# Mg3Zn2CdO6 (Cm): adjusting biaxial strain in the (001) plane to reach a prescribed mean nearest-neighbour distance

The aim is to find the biaxial strain in the (001) plane at which the mean nearest-neighbour distance of Mg3Zn2CdO6 (Cm) reaches 1.9787 Å, within 0.0010 Å. This is determined by a series of PBEsol calculations in Quantum ESPRESSO. Calculations are available only at the following settings: -1.2, 0, +1.2 and +2.4 %.

The search begins at 0 %, where the result is 1.9849 Å. The result up to this point is too high. Given that stretching a crystal usually moves its atoms apart, the setting -1.2 % is examined next. It gives 1.9783 Å. The target of 1.9787 Å is thereby met within the tolerance, and the search stops here. Interpolating between the calculated points, the setting for exactly 1.9787 Å is estimated at about -1.13 %.